### Picking one of the crystals that contain zinc by its formation energy

Our question: which of 11 crystals that contain zinc has a formation energy of -0.57 eV/atom, within 0.08 eV/atom? We calculate the formation energy for one candidate at a time, with SevenNet-l3i5 in SevenNet.

Earlier calculations give the volume per atom of each candidate. They are listed below.

```json
[
  {"candidate": "SrZnO2 (R-3m)", "volume per atom (Å³)": 19.5},
  {"candidate": "MgZnSi2O6 (R3)", "volume per atom (Å³)": 9.2},
  {"candidate": "Li2ZnGeO4 (C2/m)", "volume per atom (Å³)": 9.4},
  {"candidate": "Zn2SeS (P6_3mc)", "volume per atom (Å³)": 21.9},
  {"candidate": "ZnSe (NiAs type)", "volume per atom (Å³)": 19.4},
  {"candidate": "ZnCd4HgTe3Se3 (Cm)", "volume per atom (Å³)": 32.1},
  {"candidate": "Zn2Sn2SeS3 (P3m1)", "volume per atom (Å³)": 27.2},
  {"candidate": "Zn4SiGeO8 (P3m1)", "volume per atom (Å³)": 11.4},
  {"candidate": "SrZnF4 (P4/mmm)", "volume per atom (Å³)": 13.8},
  {"candidate": "Zn2GaInO5 (P6_3/mmc)", "volume per atom (Å³)": 12.3},
  {"candidate": "Mg3ZnSe4 (Pm-3m)", "volume per atom (Å³)": 20.6}
]
```

We can use a trend seen in crystals that contain zinc. Those with a larger volume per atom mostly have a higher formation energy.

First up: Mg3ZnSe4. We get a formation energy of -1.01 eV/atom. To bring the value up, the next candidate has a larger volume per atom: Zn2Sn2SeS3 (27.2 Å³). The result is -0.48 eV/atom. Since the value exceeds the target, the next candidate should have a smaller volume per atom. This is Zn2SeS, at 21.9 Å³, which yields -0.75 eV/atom. After three runs, the search stops here. The results so far and the search rule point to a volume per atom between 21.9 Å³ and 27.2 Å³. None of the untried candidates has a value in that range. The closest result was that of Zn2Sn2SeS3, at -0.48 eV/atom.